Matching a wanted elastic constant C33 among crystals of space group P312

Which of 9 crystals of space group P312 has an elastic constant C33 of 47.44 GPa, within 10.00 GPa? To find out, the elastic constant C33 is calculated with SevenNet-0 in SevenNet, one candidate at a time.

Earlier calculations supply one number per candidate, the formation energy:

```
candidate,formation energy (eV/atom)
Nb6CN2,-0.7433
Ta6CN2,-0.8257
V6CN2,-0.8472
BaTaSbO6,-2.4821
ScAlCu2O4,-2.2265
SrGeTeSe6,-0.3980
KAuSeO6,-0.5588
InAg5AsO6,-0.6738
ScInCu2O4,-1.7878
```

Within crystals of space group P312, earlier results link a higher formation energy to a lower elastic constant C33 in most cases. That link steers the choice.

For Nb6CN2, the first candidate, the result is 368.05 GPa.

That is too high, so the next candidate should have a higher formation energy: SrGeTeSe6, at -0.3980 eV/atom. It gives 32.50 GPa.

The last two results, taken along a straight line, suggest a formation energy of about -0.4134 eV/atom. Among the remaining candidates, KAuSeO6 with -0.5588 eV/atom lies closest. Its result is 47.29 GPa.

The value lies within the tolerance, which makes this crystal the answer to the search.